### A crystal with a given elastic constant C44 among crystals that contain oxygen

Target: an elastic constant C44 of 63 GPa, within 3 GPa. Candidates: 13 crystals that contain oxygen. Each is calculated with MACE-MPA-0 in MACE 0.3.16, one at a time. The following table gives the formation energy of every candidate. The values come from earlier calculations.

| candidate | structure | formation energy (eV/atom) |
|---|---|---|
| MgPbO3 | cubic perovskite | -0.9491 |
| CaTi2SnO6 | Fm-3m | -2.7915 |
| BaTiSO2 | P4/mmm | -2.4873 |
| Ti2GeSnO6 | P4/mmm | -2.2066 |
| SnO2 | I-42d | -1.4875 |
| ZrHgSeO2 | P4/mmm | -1.7476 |
| Zn5CuO6 | P3m1 | -1.3919 |
| Li2TaSbO6 | R3 | -2.3378 |
| KRu2BiO6 | P4/mmm | -1.2071 |
| Hf2SiGeO8 | I-4 | -3.0262 |
| Mg2ZnCdO4 | P-4m2 | -2.0467 |
| NaTa2O6 | Fd-3m | -2.5919 |
| AlGaO3 | R32 | -2.5730 |

The choice is guided by earlier results for crystals that contain oxygen. In these, the elastic constant C44 is mostly lower where the formation energy is higher.

Mg2ZnCdO4 is calculated first. The elastic constant C44 is 51 GPa. This is too low. A crystal with a lower formation energy is next: Li2TaSbO6, with -2.3378 eV/atom. It gives 109 GPa. Drawing a straight line through the last two results gives a formation energy near -2.1069 eV/atom. Next is Ti2GeSnO6, with -2.2066 eV/atom. It gives 61 GPa. This is the crystal sought. The search ends after three runs.